In this example, runs with PBE0 in the unnamed code are made at different settings of share of Mg replaced by Zn until the band gap of MgO (rock salt) lies within 0.20 eV of 7.12 eV. The structures used here come from an earlier relaxation with PBEsol. Only the settings 0, 25, 50, 75 and 100 % can be computed.

The search starts at 100 %. The result there is 3.40 eV. Since the first run sat at the end of the available range and fell short of the target, the remaining candidates all lie on one side. 50 % is taken next and yields 4.19 eV. Since the last step did not go far enough, the search proceeds to 25 %, where the result is 4.91 eV. The last step went in the right direction but not far enough. The next run is at 0 %, further on, and gives 7.25 eV. This agrees with the target of 7.12 eV to within the tolerance, which ends the search after four runs.

In order of execution, the runs described above are as follows.

\begin{tabular}{lr}
\hline
share replaced (\%) & band gap (eV) \\
\hline
100 & 3.40 \\
50 & 4.19 \\
25 & 4.91 \\
0 & 7.25 \\
\hline
\end{tabular}